Exercise: at which biaxial strain in the (100) plane does the volume per atom of AlGaIn2As4 (Pm) reach 26.6 Å³, within 0.1 Å³? Calculations with PBE in VASP answer this. Only the settings -3, -1.5, 0, +1.5 and +3 % can be used for runs.

We begin at −1.5 % and obtain 26.0 Å³. With the value too low and given that stretching a crystal usually gives it more volume, the search moves to 0 %. Result: 26.6 Å³. The result meets the target 26.6 Å³ within the tolerance, so no further run is needed.